The question here is which share of S replaced by Se brings the density of BiSCl (Pnma) to 5.932 g/cm³, with a tolerance of 0.020 g/cm³. The runs were done with r2SCAN+D4 in VASP. Keep in mind that runs can be done only at 0, 25, 50, 75 and 100 %.

The search begins with a run at 50 %, which gives 6.043 g/cm³. Too high so far, and with one point the direction is unknown. The run at 0 % gives 5.898 g/cm³. The runs at 0 % and 50 % bracket the target. A run at 25 %, between the two, gives 5.977 g/cm³. There is no setting that works here. The target of 5.932 g/cm³ falls between the results for 0 % and 25 %, two neighbouring settings, and both miss it by more than the tolerance. 0 % is nearer, at 5.898 g/cm³. A straight-line estimate gives about 11 %.

All of the runs mentioned so far are collected below in the order they were made.

| share replaced (%) | density (g/cm³) |
|---|---|
| 50 | 6.043 |
| 0 | 5.898 |
| 25 | 5.977 |